**Screening single layers that contain sulfur for a target electron affinity**

Calculations with LDA in SIESTA are run on 14 single layers that contain sulfur in turn. The aim is an electron affinity of 5.788 eV. The tolerance is 0.070 eV. The crystal structures were relaxed beforehand with r2SCAN+D3(BJ). Each candidate has a band gap from earlier calculations. These values are collected in the following table.

\begin{tabular}{lr}
\hline
candidate & band gap (eV) \\
\hline
In6Se5S & 1.55 \\
WMoSe2S2 & 1.54 \\
W2Se3S & 1.66 \\
TiZnAs2S8 & 0.33 \\
Zr2PtSnS8 & 0.82 \\
PtSn2S6 & 1.39 \\
Zr2HfSnS8 & 0.78 \\
Pt2Se3S & 1.39 \\
ZrHfS4 & 1.06 \\
WSeS & 1.75 \\
ZrS2 & 1.06 \\
Sn3Se2S4 & 0.92 \\
Zr2Hf3SeS9 & 0.94 \\
GaS & 2.45 \\
\hline
\end{tabular}

Among single layers that contain sulfur, a larger band gap mostly goes with a smaller electron affinity. The search uses this to choose the next candidate. The first candidate is WMoSe2S2. Its electron affinity comes out as 4.262 eV. Since the value is too low, the next crystal needs a smaller band gap. Zr2HfSnS8 has a band gap of 0.78 eV. Its calculated value is 5.803 eV. Its result matches the target of 5.788 eV within the tolerance. This crystal is the one sought.